Dependence of the density of SrCaTi2O6 (I-42m) on pressure

This section determines the pressure at which the density of SrCaTi2O6 (I-42m) reaches 4.687 g/cm³, within 0.007 g/cm³. The question is answered by calculations with PBEsol in VASP 6.6.1. For this purpose, computations are limited to the values 0, 2, 4 and 6 GPa.

The search begins at 0 GPa, where the result is 4.634 g/cm³. The result so far is too low. The relation that pressure raises the density determines the side on which the search continues, and the calculation at 4 GPa yields 4.733 g/cm³. Drawing a straight line through the two most recent runs gives an estimate of about 2.1 GPa. Of the available settings, 2 GPa lies nearest, and the run there gives 4.684 g/cm³. This value lies within the tolerance, and the search concludes.

The table that follows lists each run in the order in which it was made.

```
pressure (GPa)  density (g/cm³)
0                         4.634
4                         4.733
2                         4.684
```